Among 13 crystals that contain oxygen, one with a volume per atom of 15.3 Å³ (tolerance 0.2 Å³) is wanted. Candidates are calculated singly with LDA in SIESTA.

The mean atomic mass of each candidate is already known:

```
candidate         mean atomic mass (u)
MgZnO2 (R3m)                      30.4
Mg2SiGeO6 (R3)                    24.5
ZrGeO4 (Cmmm)                     38.0
Ba2BiSbO6 (C2/m)                  70.1
TiSn3O8 (I-42m)                   44.3
Ba2YNbO6 (Fm-3m)                  55.2
WO2 (P2_1/c)                      71.9
KTaO3 (Cmmm)                      53.6
SrW2O6 (C2/m)                     61.3
Mg4GaCuO6 (P2/m)                  27.2
ZnSn3O4 (P-1)                     60.7
Rb3TaO8 (I-42m)                   47.1
BaSrZr2O6 (Imm2)                  50.3
```

The choice of candidate follows a trend seen in earlier results for crystals that contain oxygen: a higher mean atomic mass mostly comes with a larger volume per atom.

1. We start with TiSn3O8. Its volume per atom comes out as 10.8 Å³.
2. That is too low, so a crystal with a higher mean atomic mass comes next: Ba2BiSbO6, with a mean atomic mass of 70.1 u. It gives 15.4 Å³.

This crystal matches the target of 15.3 Å³, and the search ends after two runs.